Among 14 crystals of space group I-42d, one with a band gap of 2.004 eV is wanted, to within 0.100 eV. The band gap is obtained for each candidate in turn with HSE06@PBE, using GPAW 26.7.0. All crystal structures were relaxed beforehand with r2SCAN.

The table below gives the known mean atomic mass of each candidate.

```
candidate,mean atomic mass (u)
AgInTe2,119
AlAgSe2,73
LiAlTe2,72
LiGaSe2,59
AlAgS2,50
BeSiAs2,47
AlInAs2,73
ZnSiAs2,61
MgSnAs2,73
MgSiN2,20
GaAgSe2,84
BeSiN2,16
ZnCdTe2,108
InAlN2,42
```

For crystals of space group I-42d, previous results indicate that the mean atomic mass and the band gap tend to move in opposite directions, a higher mean atomic mass mostly accompanying a smaller band gap. The next candidate is chosen with this in mind. First, MgSnAs2 is calculated, giving a band gap of 1.156 eV. That falls short, so the next candidate is AlAgS2, with a lower mean atomic mass of 50 u. The calculation gives 3.161 eV. A linear estimate based on the last two results puts the required mean atomic mass at about 63 u. The nearest candidate left is ZnSiAs2, with 61 u, and the calculation gives 1.769 eV. A straight line through the last two results puts the target at a mean atomic mass of about 59 u. Of the candidates left, LiGaSe2 comes closest (59 u), and it gives 3.066 eV. The search was closed after four runs without a match. On the results so far and the rule guiding the search, the crystal sought should have a mean atomic mass between 59 u and 61 u, yet none of the untried candidates falls within that interval. The closest value found was that of ZnSiAs2, at 1.769 eV.